Among 14 crystals of space group P3m1, a crystal with a minimum direct gap of 2.091 eV, to within 0.100 eV, was sought. Candidates were calculated one after another with r2SCAN, using GPAW. The table below gives the known mean atomic mass of each candidate.

| candidate | mean atomic mass (u) |
|---|---|
| CsMgBiH6 | 41.4 |
| HfTi2SiC4 | 43.8 |
| In2BN3 | 47.1 |
| ScAl2InN4 | 33.7 |
| MgCd2Hg3Te6 | 134.7 |
| AlGa5Sb6 | 92.2 |
| MgBeHgS3 | 55.0 |
| CdHgS2 | 94.3 |
| Ga3SbP2 | 65.5 |
| AlInAs2 | 72.9 |
| Al2GaN3 | 27.6 |
| Zn6TeSeS4 | 60.6 |
| LuMgCuAs2 | 82.5 |
| SiC5 | 14.7 |

For crystals of space group P3m1, previous results indicated that the mean atomic mass and the minimum direct gap mostly moved in opposite directions, those with a higher mean atomic mass having a smaller minimum direct gap. This informed the selection. The first calculation, for Zn6TeSeS4, yielded 0.748 eV. Being too low, the result led to the choice of Al2GaN3, a crystal with a lower mean atomic mass of 27.6 u, which yielded 3.552 eV. A linear estimate based on the last two results gave a mean atomic mass of about 44.8 u. The candidate HfTi2SiC4, with 43.8 u, was closest and resulted in 1.155 eV. By a linear estimate from the two latest results, the target corresponds to a mean atomic mass of about 37.5 u. The closest remaining candidate, ScAl2InN4 at 33.7 u, yielded 2.126 eV. This crystal matched the target of 2.091 eV, and the search ended after four runs.